This search runs through 10 crystals that contain gallium one at a time, calculating the band gap with r2SCAN+D3(BJ)-ATM in the unnamed plane-wave code, until one gives 2.3 eV within 0.1 eV. All calculations start from structures relaxed earlier with PBEsol.

Known beforehand for all candidates is the mean atomic mass, given here:

```
candidate   structure  mean atomic mass (u)
Y2ScGaN4         R-3m                 43.56
GaN          wurtzite                 41.87
GaMo4S8         F-43m                 54.62
NaLiGa2Se4     C222_1                 60.66
V2AlGaSe8          C2                 69.20
GaInSb2            Cm                107.02
TaGaN2           P3m1                 69.67
Sc2GaInO6          R3                 37.04
La2TiGaO6      P4/mmm                 49.14
ScGaIn2N4        R-3m                 50.04
```

The choice of the next candidate follows a trend from earlier results for crystals that contain gallium: where the mean atomic mass is higher, the band gap is mostly smaller.

Run 1: TaGaN2, with a band gap of 0.0 eV. This is too low, so the next candidate has a lower mean atomic mass: Sc2GaInO6, with 37.04 u. It gives 4.4 eV. Fitting a straight line to the last two points places the target near a mean atomic mass of 52.61 u. GaMo4S8, with 54.62 u, is nearest among those left and yields 0.0 eV. A straight line through the two latest results gives a mean atomic mass of about 45.43 u. Y2ScGaN4 comes nearest with 43.56 u, and its result is 1.0 eV. Below target, so the next candidate is GaN, with a lower mean atomic mass of 41.87 u. It gives 2.3 eV. The crystal meets the criterion, so no further candidate is needed. Total: five runs.